Sr2N (R-3m): finding the strain along [0001] under uniaxial stress that gives the wanted Fermi velocity

The question is at what strain along [0001] under uniaxial stress the Fermi velocity of Sr2N (R-3m) reaches 4.76 ×10⁵ m/s, to within 0.01 ×10⁵ m/s. It is answered by calculations with PBEsol in the unnamed code. Only 0, +0.8, +1.6 and +2.4 % are on offer as run settings.

A first calculation at 0 % comes out at 4.64 ×10⁵ m/s. As the opening run used the end-most setting and the result was too low, the search can only go one way from here. +0.8 % gave 4.71 ×10⁵ m/s. The last two runs, joined by a straight line, point to roughly +1.37 %. Running at +1.6 %, the nearest available, gives 4.77 ×10⁵ m/s. That is near enough to 4.76 ×10⁵ m/s. Search finished after three runs.

Table of runs below, listed in the order they were carried out.

```
strain (%),mean Fermi velocity (×10⁵ m/s)
0,4.64
0.8,4.71
1.6,4.77
```